## Candidates among crystals that contain oxygen with a prescribed density

To find a crystal with a density of 5.90 g/cm³ (tolerance 0.20 g/cm³) among 12 crystals that contain oxygen, we calculated candidates individually with PW91 in SIESTA 5.4.2.

Known values of the mean atomic mass for all candidates are given in the following table.

| candidate | mean atomic mass (u) |
|---|---|
| InCuO (Cmme) | 64.8 |
| HfGeO4 (P-4m2) | 52.5 |
| BeO (wurtzite) | 12.5 |
| Ta3WO8 (Pmmm) | 71.2 |
| Ba2HfTiO6 (Amm2) | 59.7 |
| MgGa3InCdO8 (R3m) | 42.0 |
| Lu2O3 (C2/m) | 79.6 |
| KScSn2O6 (Pmm2) | 41.7 |
| LuScTa2O8 (Cm) | 59.2 |
| AlInO3 (Cm) | 38.0 |
| SrTi2PbO6 (Fm-3m) | 48.7 |
| La4Hf3TiO14 (R-3m) | 62.0 |

Earlier results for crystals that contain oxygen show that those with a higher mean atomic mass mostly have a higher density, and this trend guided the choice of candidates.

1. The first candidate, KScSn2O6, gives a density of 4.91 g/cm³.
2. Being too low, the value calls for a higher mean atomic mass. For SrTi2PbO6, with 48.7 u, the result is 6.56 g/cm³.
3. Following the linear estimate of about 45.9 u for the mean atomic mass, the next candidate was MgGa3InCdO8 (42.0 u), which yields 5.74 g/cm³.

Since its value matches the target of 5.90 g/cm³ within the tolerance, this crystal is the one that was looked for.